At which strain along [001] under uniaxial stress does the minimum direct gap of SiPb2Se4 (P2_1/c) come to 1.654 eV, within 0.004 eV? This is answered with calculations using LDA in VASP 6.6.1. The calculations used crystal structures that had been relaxed beforehand with r2SCAN. At settings other than 0, +1, +2 and +3 %, no runs could be done.

Starting at 0 % gives a value of 1.688 eV.

With the first run at the limit of the range and its value too high, only the settings on the far side were left to try. +2 % came next and gave 1.628 eV.

From a straight line through the last two runs, the target should be reached near +1.1 %. The run at +1 %, the nearest available setting, gives 1.655 eV.

The result lies close enough to 1.654 eV to count as a match, and the search stopped here.

For reference, the runs above are listed in the table below in the order they were performed.

\begin{tabular}{lr}
\hline
strain (\%) & minimum direct gap (eV) \\
\hline
0 & 1.688 \\
2 & 1.628 \\
1 & 1.655 \\
\hline
\end{tabular}